### Searching crystals of space group Cm for a given density

Among 15 crystals of space group Cm, we seek a density of 3.3 g/cm³, within 0.1 g/cm³. Each trial is one revPBE+D3(BJ) calculation in CP2K. Known beforehand is the mean atomic mass of every candidate:

\begin{tabular}{lr}
\hline
candidate & mean atomic mass (u) \\
\hline
AlGa3In2P6 & 54.30 \\
GaIn2Sb2As & 102.97 \\
Ga2SbP & 73.05 \\
BiSb3Te5S & 124.43 \\
In4SbAs2P & 95.23 \\
GaAlP2 & 39.66 \\
In6Te2C3S & 84.35 \\
Ga2AsP & 61.34 \\
GeSnSe2S2 & 68.90 \\
BiSb3Te3Se2S & 114.71 \\
GaIn2Sb2P & 95.64 \\
GeSnAsP & 74.31 \\
Ge2SnPbAs2P2 & 85.37 \\
KNO2 & 21.28 \\
AlGaIn4As2P4 & 69.14 \\
\hline
\end{tabular}

Use the trend found earlier for crystals of space group Cm: a higher mean atomic mass mostly means a higher density.

First, In4SbAs2P. Its density comes out as 5.5 g/cm³. The result is above the target, so we move to a lower mean atomic mass and take AlGa3In2P6, at 54.30 u. Result: 4.2 g/cm³. A linear estimate places the target at about 25.96 u in mean atomic mass. Of the remaining crystals, KNO2 (21.28 u) is nearest. Result: 1.8 g/cm³. A straight line through the last two results puts the target at a mean atomic mass of about 41.92 u. Of the crystals left, GaAlP2 comes nearest (39.66 u), and it gives 3.3 g/cm³. The search ends at GaAlP2, which gives 3.3 g/cm³, after four runs.